Calculations with PET-OMat-S, run in UPET, are used here to find the pressure that brings the lattice parameter a of ZrTiNb4N6 (C2) to 5.5274 Å within 0.0030 Å. Not every setting is open to calculation. Runs can be carried out at 0, 3, 6 and 9 GPa only.

The first run, at 0 GPa, gives 5.5450 Å. The result so far is too high, and physics points the way: pressure usually shortens the lattice parameters. Moving accordingly to 3 GPa gives 5.5258 Å. That meets the target within the tolerance, so no further runs are needed. Strictly, interpolation between the runs suggests 5.5274 Å is hit at about 2.75 GPa.